## Finding the biaxial strain in the (001) plane at which GaIn3AsP3 (Pmm2) reaches a set strain normal to the plane

I search for the biaxial strain in the (001) plane that gives GaIn3AsP3 (Pmm2) a strain normal to the plane of -1.442 % (tolerance 0.300 %), calculating with PBEsol in VASP. I can only run the calculations at -2.4, -1.2, +1.2 and +2.4 %.

I start at -1.2 %, which gives 1.259 %.

The value so far is too high. Since a crystal that is stretched in a plane usually gets thinner across it, I moved to +2.4 %, which gives -2.616 %.

From a straight line through the last two runs the target should lie at about +1.3 %. At +1.2 %, the closest I can use, I get -1.292 %.

This is close enough to -1.442 %, and the search ends.